Volume per atom of Hf4TiCN4 (R3m) as a function of strain along [11-20] under uniaxial stress

Calculations with SevenNet-l3i5 in SevenNet 0.13.0 locate the strain along [11-20] under uniaxial stress that brings the volume per atom of Hf4TiCN4 (R3m) to 11.52 Å³, within 0.01 Å³. The runs are restricted to -0.75, 0, +0.75 and +1.5 %.

The first run, at 0 %, gives 11.45 Å³.

It is known that stretching a crystal usually gives it more volume. As the value obtained so far is too low, +1.5 % is chosen next and yields 11.52 Å³.

The result matches the target of 11.52 Å³ within the tolerance, so the search ends after two runs.